The strain normal to the plane of Cu4BiAs3S4 (Pm) depends on the biaxial strain in the (001) plane. We look for the biaxial strain in the (001) plane that gives 0.8 %, within 0.2 %. For this we run PBEsol calculations in VASP 6.6.1. The runs are limited to -1.6, -0.8, +0.8 and +1.6 %.

We begin with +0.8 %. This gives -0.7 %. The last result was too low. The next step follows from the fact that a crystal that is stretched in a plane usually gets thinner across it. We therefore try -1.6 %. The run gives 1.6 %. A straight line through the last two runs reaches the target at about -0.77 %. The nearest available setting is -0.8 %. It gives 0.8 %. This result matches 0.8 % within the tolerance. So the search is complete.